## Target volume per atom for Si2SnC (Fmm2): search over strain along [001] under uniaxial stress

For Si2SnC (Fmm2), the strain along [001] under uniaxial stress is varied until the volume per atom comes to 19.373 Å³ within 0.020 Å³. Runs use CP2K with rev-vdW-DF2. Calculations can be run at -1, 0, +1 and +2 % and at no other settings.

At +1 %, the first calculation gives 19.262 Å³. The value is too low, and stretching a crystal usually gives it more volume. The next setting is therefore +2 %, with a result of 19.374 Å³. This is within the tolerance, so the search ends. Interpolation between the runs puts an exact 19.373 Å³ at about +1.99 %.